### Locating a desired electronic permittivity among crystals of 5 elements

I searched 9 crystals of 5 elements for an electronic permittivity of 5.757 within 0.100. The electronic permittivity of each candidate was computed individually with PBEsol in VASP. For each candidate, the minimum direct gap was already available from earlier calculations. These values are as follows.

```
candidate      structure  minimum direct gap (eV)
HfSiGeSnO8         I-4m2                     2.90
BaNaHfNbO6         F-43m                     2.44
BeCu2SiSeS3           Cm                     1.31
LuYScAlO6             R3                     4.46
ScInSiGeO7            P1                     3.33
Rb2BaMgP2O8        P-3m1                     5.43
KCaZrTaO6          F-43m                     2.69
Na2GaH4ClO4       P4/nmm                     4.12
CaMg2ZnCd2Se6         Cm                     1.44
```

The choice was guided by earlier results for crystals of 5 elements, in which a larger minimum direct gap mostly came with a lower electronic permittivity.

I began with Na2GaH4ClO4, which gave 2.517.

This is too low, so I turned to a crystal with a smaller minimum direct gap: BeCu2SiSeS3, whose minimum direct gap is 1.31 eV. It gave 7.829.

A straight line through the last two results put the target at a minimum direct gap of about 2.41 eV. Of the remaining candidates, BaNaHfNbO6 came nearest (2.44 eV) and gave 5.106.

As the result was below the target, the next candidate needed a smaller minimum direct gap. CaMg2ZnCd2Se6, with 1.44 eV, gave 5.816.

With this result inside the tolerance, this crystal is the one sought, found after four runs.